**Which of the crystals of four elements reaches a given maximum zone-centre phonon frequency without LO shift**

Among 12 crystals of four elements, we look for one with a maximum zone-centre phonon frequency without LO shift of 748.3 cm⁻¹ within 10.0 cm⁻¹, calculating the maximum zone-centre phonon frequency without LO shift with GFN1-xTB in tblite 0.8.0 for one candidate at a time.

The table below collects the volume per atom of every candidate from earlier calculations.

| candidate | structure | volume per atom (Å³) |
|---|---|---|
| In5B2As3P4 | R3m | 22.867 |
| Al2Ga6As7N | P3m1 | 21.977 |
| In3BAs2P2 | R3m | 23.400 |
| Si4GeSnN8 | R3m | 9.492 |
| Ga4SbAs2P3 | R3m | 24.040 |
| Al2Ga2SbAs3 | Pm | 23.833 |
| Ga6SbAs2P3 | P3m1 | 23.996 |
| HfTi3C2N2 | Pmmm | 10.035 |
| TaW2MoS8 | P-6m2 | 17.141 |
| Ga2In2SbAs3 | P3m1 | 26.576 |
| In4SbAs2P | I-42m | 29.065 |
| Al4SbAsP2 | Pmm2 | 22.201 |

Earlier results establish a rule that holds for crystals of four elements: as the volume per atom rises, the maximum zone-centre phonon frequency without LO shift mostly falls. This rule steers the search.

We begin with Ga4SbAs2P3, which gives 330.9 cm⁻¹.

The result is too low. A smaller volume per atom points to Si4GeSnN8, with 9.492 Å³, and the calculation gives 747.0 cm⁻¹.

This crystal meets the target of 748.3 cm⁻¹, and the search stops.